Crystals that contain lanthanum screened for a given maximum zone-centre phonon frequency without LO shift

Calculations with PBEsol in VASP 6.6.1 were run one candidate at a time to find which of 11 crystals that contain lanthanum had a maximum zone-centre phonon frequency without LO shift of 487 cm⁻¹, within 30 cm⁻¹. Earlier calculations had given the mean nearest-neighbour distance for every candidate. The values were as follows.

```
candidate         structure  mean nearest-neighbour distance (Å)
LaAlS3                I-4m2                               2.5079
CsLaTa2O6             Fm-3m                               2.1988
LiLaSi             P6_3/mmc                               2.8076
La3ScC                Pm-3m                               2.8121
La2TeS2              I4/mmm                               2.9515
LaH2               fluorite                               2.4213
LaB6                  Pm-3m                               1.8465
LaFeO3     cubic perovskite                               2.0615
LiLaSi3                I4mm                               2.6044
La3Sn            Cu3Au type                               3.4995
LaTaO4                P-4m2                               2.1585
```

Among crystals that contain lanthanum, earlier results indicated that the maximum zone-centre phonon frequency without LO shift was mostly lower where the mean nearest-neighbour distance was larger. The search was guided by this.

The first candidate was La3Sn, whose maximum zone-centre phonon frequency without LO shift came out at 110 cm⁻¹.

That was too low, so a crystal with a smaller mean nearest-neighbour distance came next: La2TeS2, whose mean nearest-neighbour distance was 2.9515 Å. It gave 309 cm⁻¹.

The last two results, joined by a straight line, suggested a mean nearest-neighbour distance of about 2.4613 Å. The next run was therefore for LaH2, at 2.4213 Å, and gave 964 cm⁻¹.

From the last two results, a linear estimate pointed to a mean nearest-neighbour distance of about 2.8074 Å. Among the remaining candidates, LiLaSi was closest, with 2.8076 Å, and its result was 430 cm⁻¹.

Since the value was too low, the next candidate had a smaller mean nearest-neighbour distance. This was LiLaSi3, with a mean nearest-neighbour distance of 2.6044 Å, and it gave 501 cm⁻¹.

This was the crystal we had been looking for, and the search ended there.